The search covers 12 crystals that contain gold, with a target mean nearest-neighbour distance of 2.4897 Å and a tolerance of 0.0200 Å. The mean nearest-neighbour distance of one candidate at a time is calculated with PW91 in VASP 6.6.1. For every candidate, the mean atomic mass is known in advance, as listed here.

| candidate | structure | mean atomic mass (u) |
|---|---|---|
| YAg2AuCl6 | Fm-3m | 71.4 |
| Li3Au | Fm-3m | 54.4 |
| Hf4ZnAu | C2/m | 162.7 |
| Y2Zn2AuPt | P4mm | 116.8 |
| Na3AuO | Pm-3m | 56.4 |
| Cu2AuSn3 | P-3m1 | 113.4 |
| Mn6AuIr | P-6m2 | 89.9 |
| Cu3AuGe4 | P2/m | 84.8 |
| AuPd | P4/mmm | 151.7 |
| Cu2AuBi3 | P-3m1 | 158.5 |
| Au5Sn | R32 | 183.9 |
| Ti3Au | Cu3Au type | 85.1 |

In earlier results for crystals that contain gold, the mean nearest-neighbour distance is mostly larger when the mean atomic mass is higher. This relation is used to select the next candidate. First, AuPd is calculated. Its mean nearest-neighbour distance is 2.8650 Å. Too high. Moving to a lower mean atomic mass, the next candidate is Na3AuO (56.4 u), with a result of 2.4983 Å. This crystal therefore meets the criterion, and the search stops after two runs.